Search among crystals that contain cobalt for a target shear modulus

From 13 crystals that contain cobalt, a crystal with a shear modulus of 17.83 GPa, within 2.00 GPa, is to be found. Candidates are calculated singly with SevenNet-0 in SevenNet 0.13.0. From previous calculations, the volume per atom is available for each candidate. These values are given below.

```json
[
  {"candidate": "MgCoTe4 (P2_1/c)", "volume per atom (Å³)": 24.8},
  {"candidate": "CoRuSiGe (P4mm)", "volume per atom (Å³)": 12.4},
  {"candidate": "Al3CoRh2 (P-3m1)", "volume per atom (Å³)": 13.0},
  {"candidate": "CoHgPb4 (I422)", "volume per atom (Å³)": 25.9},
  {"candidate": "Co4B3 (C2/c)", "volume per atom (Å³)": 8.3},
  {"candidate": "CoMoSi (half-Heusler)", "volume per atom (Å³)": 14.1},
  {"candidate": "TaNbCo4 (P-6m2)", "volume per atom (Å³)": 12.8},
  {"candidate": "ThCo2Ge2 (P4/nmm)", "volume per atom (Å³)": 16.7},
  {"candidate": "Ta4CoRu (P4/mmm)", "volume per atom (Å³)": 18.4},
  {"candidate": "Nb4Co7Cu (P2/m)", "volume per atom (Å³)": 12.9},
  {"candidate": "CdFeCo2 (Heusler)", "volume per atom (Å³)": 13.2},
  {"candidate": "Fe3Co7 (Amm2)", "volume per atom (Å³)": 11.0},
  {"candidate": "MnFeCo3Ni3 (R-3m)", "volume per atom (Å³)": 11.1}
]
```

Earlier results for crystals that contain cobalt show that those with a larger volume per atom mostly have a lower shear modulus. This is used to guide the choice of candidates. Co4B3 is calculated first, giving 101.30 GPa. This is too high, so a crystal with a larger volume per atom is taken next: CoHgPb4, with 25.9 Å³. It gives 5.94 GPa. A linear estimate from the last two results places the target near a volume per atom of 23.7 Å³. The closest remaining candidate, MgCoTe4 at 24.8 Å³, yields 18.10 GPa. With 18.10 GPa, MgCoTe4 meets the target of 17.83 GPa. In all, three runs were made.